**Finding the pressure at which CoNiRuSi6 (I4mm) reaches a target lattice parameter a**

I looked for the pressure that brings the lattice parameter a of CoNiRuSi6 (I4mm) to 3.7623 Å, within 0.0020 Å, using r2SCAN in VASP and trying one setting after another. Runs are possible only at 0, 1.5, 3, 4.5 and 6 GPa, so that is the set of settings to choose from.

The first run, at 0 GPa, gave 3.7726 Å. The value so far was too high, and since pressure usually shortens the lattice parameters, the next setting had to lie on the side that corrects this. I chose 3 GPa, which gave 3.7508 Å.

On a straight line through the previous two points the target falls at about 1.4 GPa. Taking the nearest setting, 1.5 GPa, gave 3.7612 Å. Since this lies within the tolerance, the search was complete after three runs.